The question is which number of layers brings the electron affinity of GaS (R-3m) to 3.806 eV, within 0.010 eV. Calculations with r2SCAN+rVV10 in VASP answer it. The geometries are PBE+D3(BJ)-relaxed. The available settings are 1, 2, 3 and 4 layers. No others can be run.

The first run, at 1 layer, gives 3.626 eV. The first setting lay at the edge of the range. The resulting value was too low. The search could only continue in one direction. It continued with 3 layers. The value there is 3.807 eV. The result lies within the tolerance. No further runs are needed.